Using SevenNet-0 as run in SevenNet, calculations are performed for HfFeGe (P-62m) at several values of the share of Ge replaced by Pb until its formation energy lies within 0.05 eV/atom of -0.48 eV/atom. The calculations are possible at the settings 0, 33.3, 66.7 and 100 % and at no others.

Starting at 66.7 %, the calculation returns -0.08 eV/atom. With the value above the target and only one run available, it is not clear in which direction to proceed, so the setting is tried at 33.3 % as well. This gives -0.34 eV/atom.

By a linear estimate from the two most recent runs, the target lies at about 15 %. The calculation at the nearest available setting, 0 %, gives -0.60 eV/atom. No available setting meets the target. The neighbouring settings 0 % and 33.3 % give results on either side of -0.48 eV/atom, but both lie outside the tolerance. Of the two, 0 % comes closer, with -0.60 eV/atom, and a linear interpolation between them places the target at about 15 %.

Each of the runs mentioned above is listed in the table that follows, in the order of calculation.

| share replaced (%) | formation energy (eV/atom) |
|---|---|
| 66.7 | -0.08 |
| 33.3 | -0.34 |
| 0 | -0.60 |